In this part I wanted to find out at which biaxial strain in the (001) plane the mean nearest-neighbour distance of Co3O4 (Fd-3m) reaches 1.921 Å, within 0.002 Å. To answer this I ran calculations with PET-OMat-S in UPET. Runs were possible only at -4.5, -3, -1.5 and 0 %, so I had to choose from these values.

I began with a run at 0 %, which gave 1.933 Å. Because stretching a crystal usually moves its atoms apart, and my value was too high, I tried -3 % next and obtained 1.913 Å. A straight line through the last two runs reaches the target at about -1.8 %. The nearest setting I could use was -1.5 %, and it gave 1.922 Å. The run at -1.5 % gave 1.922 Å, which is close enough to 1.921 Å. In total I needed three runs.